### Screening crystals of space group C2/m that contain oxygen for a target Debye temperature

Which of 14 crystals of space group C2/m that contain oxygen reaches a Debye temperature of 464.14 K, within 20.00 K? To answer this, I computed the Debye temperature of one candidate at a time with SevenNet-l3i5 in SevenNet 0.13.0. The mean atomic mass of each candidate is already known and is listed in the table below.

| candidate | mean atomic mass (u) |
|---|---|
| Y3GaCu4O8 | 45 |
| HfTa3O8 | 71 |
| AlGa3Cu4O8 | 39 |
| Hf2In2O7 | 64 |
| Ti3VO8 | 27 |
| Li2Al3AuO6 | 32 |
| Sr2CuAuO4 | 62 |
| Sr2HfRuO6 | 55 |
| Al4CdSnO8 | 33 |
| ZnAl4SnO8 | 30 |
| Mg4ZrSiO8 | 25 |
| HfRuPb2O6 | 79 |
| Mg5ZnSi2O10 | 22 |
| Lu2Sn2O7 | 64 |

Within crystals of space group C2/m that contain oxygen, earlier calculations show that the Debye temperature mostly moves against the mean atomic mass, such that a higher mean atomic mass means a lower Debye temperature. The search followed this trend. I started the search with Mg4ZrSiO8, whose Debye temperature came out as 640.77 K. Since the result is above the target, the next candidate was Y3GaCu4O8, with a higher mean atomic mass of 45 u. This gave 350.72 K. A straight line through the last two results puts the target at a mean atomic mass of about 37 u. Of the remaining candidates, AlGa3Cu4O8 comes closest, at 39 u, and it gave 475.62 K. The crystal thus meets the criterion, and the search was complete after three runs.